## Selecting among crystals that contain aluminium by maximum zone-centre phonon frequency without LO shift

Which of 9 crystals that contain aluminium has a maximum zone-centre phonon frequency without LO shift of 356.50 cm⁻¹, within 9.00 cm⁻¹? The maximum zone-centre phonon frequency without LO shift is calculated with PET-OMAD-S in UPET 0.3.1, one candidate at a time.

Known values of the mean atomic mass for the candidates are listed here.

| candidate | structure | mean atomic mass (u) |
|---|---|---|
| Al4SbAs2P | Pm | 51.31 |
| Al3Co | P4/mmm | 34.97 |
| Al2In2SbAs3 | Amm2 | 78.77 |
| V2AlC | R-3m | 35.22 |
| SrAlGe | P-6m2 | 62.41 |
| MgAl2GeC | P3m1 | 32.58 |
| Al2Cu2Se3S | C2 | 56.25 |
| AlCo | CsCl type | 42.96 |
| AlTl5Bi6 | I4/mmm | 191.90 |

Among crystals that contain aluminium, a higher mean atomic mass mostly goes with a lower maximum zone-centre phonon frequency without LO shift, as earlier results show. The search uses this to pick candidates. For the first candidate, AlTl5Bi6, the result is 112.72 cm⁻¹. Too low, so we move to a lower mean atomic mass. For Al2In2SbAs3, with 78.77 u, the result is 331.97 cm⁻¹. A straight line through the last two points reaches the target at a mean atomic mass near 66.11 u. Closest among the rest is SrAlGe, with 62.41 u, giving 355.59 cm⁻¹. This is the crystal sought. It was found after three runs.